At which strain along [010] under uniaxial stress does GaIn5As2P4 (P1) attain a volume per atom of 25.42 Å³, to within 0.01 Å³? This was determined from MACE-MPA-0+D3(BJ) calculations performed with MACE. Calculations are available only at the following settings: -3, -2, -1 and 0 %.

At 0 %, the calculation gives 25.70 Å³. Because stretching a crystal usually gives it more volume, a value that is too high indicates on which side the target lies. The next run was therefore made at -1 % and yielded 25.61 Å³. A straight line through the last two runs reaches the target at about -3.1 %. The nearest available setting, -3 %, gives 25.42 Å³. With the target of 25.42 Å³ reproduced within the tolerance, the search is complete.

For reference, all calculations are collected below in the sequence in which they were carried out.

```
strain (%)	volume per atom (Å³)
0	25.70
-1	25.61
-3	25.42
```